To find the biaxial strain in the (100) plane at which HfO2 (Pnma) has a volume per atom of 9.84 Å³ (within 0.01 Å³), I ran a series of PBE calculations in VASP. Please keep in mind that only -2.25, -1.5, -0.75 and 0 % can be computed. Intermediate settings are not accessible.

At 0 %, the calculation gives 10.03 Å³. Because stretching a crystal usually gives it more volume, and the current value is too high, the appropriate next step is −0.75 %. The run there gives 9.93 Å³. Linearly, the target would be reached at about −1.43 %. The nearest setting available is −1.5 %, and it yields 9.84 Å³. This lies within the tolerance, so the search ends here.